# Share of Pb replaced by Ge needed for a given volume per atom of SnPb3Se4 (Pm-3m)

This search looks for the share of Pb replaced by Ge at which SnPb3Se4 (Pm-3m) has a volume per atom of 25.8 Å³, within 0.2 Å³. Each run uses LDA in the unnamed code. Runs are available only at 0, 33.3, 66.7 and 100 %.

The search starts at 100 %. The result is 22.3 Å³. The starting setting was the most extreme one available. Its value fell short of the target. Settings on the far side do not exist, so the search moved the other way. With 66.7 %, the value is 24.1 Å³.

The last two runs, joined by a straight line, point to about 35 %. The next run is at 33.3 %, the nearest setting. It gives 25.7 Å³. The target of 25.8 Å³ is reached within the tolerance. The search ends here after three runs.